# Finding a target maximum zone-centre phonon frequency without LO shift among crystals with the half-Heusler structure that contain platinum

This search goes through 10 crystals with the half-Heusler structure that contain platinum until one reaches a maximum zone-centre phonon frequency without LO shift of 147.15 cm⁻¹ within 7.00 cm⁻¹. Calculations use PET-OMat-S in UPET, one candidate at a time. For each candidate, the mean nearest-neighbour distance is already known from previous calculations:

```
candidate  mean nearest-neighbour distance (Å)
CoPtGe                                  2.4559
CoCuPt                                  2.4432
HfPtGe                                  2.6732
PtIrSi                                  2.4600
LuPtSb                                  2.8275
NiCuPt                                  2.4335
ThPtSn                                  2.9512
MnPtP                                   2.5348
PdPtSi                                  2.4815
LaPtBi                                  3.0179
```

Previous results for crystals with the half-Heusler structure that contain platinum show mean nearest-neighbour distance and maximum zone-centre phonon frequency without LO shift moving in opposite directions in most cases, with a larger mean nearest-neighbour distance usually paired with a lower maximum zone-centre phonon frequency without LO shift. This guides the selection.

For NiCuPt, the first candidate, the calculated maximum zone-centre phonon frequency without LO shift is 258.99 cm⁻¹. The result is above the target. We move to a larger mean nearest-neighbour distance and try LuPtSb (2.8275 Å), which gives 139.74 cm⁻¹. The value falls short. HfPtGe, with a smaller mean nearest-neighbour distance of 2.6732 Å, is tried next and gives 172.40 cm⁻¹. The search ends here without a match. The results so far and the search rule put the wanted crystal at a mean nearest-neighbour distance between 2.6732 Å and 2.8275 Å, but none of the untried candidates falls in that range. The closest result was that of LuPtSb, at 139.74 cm⁻¹.